Finding the biaxial strain in the (0001) plane at which AlAg (WC type) reaches a given in-plane stress

To find the biaxial strain in the (0001) plane that gives AlAg (WC type) an in-plane stress of -1.281 GPa within 0.300 GPa, I ran TPSS calculations in VASP. Runs are possible only at -2, -1, +1 and +2 %.

The first run, at -2 %, gives -3.395 GPa. The value so far is too low. Since more stretching needs more tensile stress, the next run was +1 %, which gave 1.658 GPa. The last two runs give a linear estimate of about -0.7 %. The next run is at -1 %, the nearest setting, and gives -1.465 GPa. That is within the tolerance of the target, so the search ends here.